Finding the share of Cs replaced by K that gives CsF (rock salt) the wanted volume per atom

The question is at which share of Cs replaced by K the volume per atom of CsF (rock salt) reaches 18.6 Å³, within 0.4 Å³. I answered it with PBEsol calculations in Quantum ESPRESSO. At the moment the only settings I can compute are 0, 25, 50, 75 and 100 %.

Starting at 50 %, I got 23.0 Å³.
This is too high. I needed a second point to see the direction. At 0 % I get 26.3 Å³.
The last step moved the result away from the target. 75 %, on the opposite side, gives 21.0 Å³.
The last step helped, but not enough. 100 %, further along, gives 18.5 Å³.
That is within the tolerance, so the search stops here.
For exactly 18.6 Å³, interpolation between the runs gives about 99.0 %.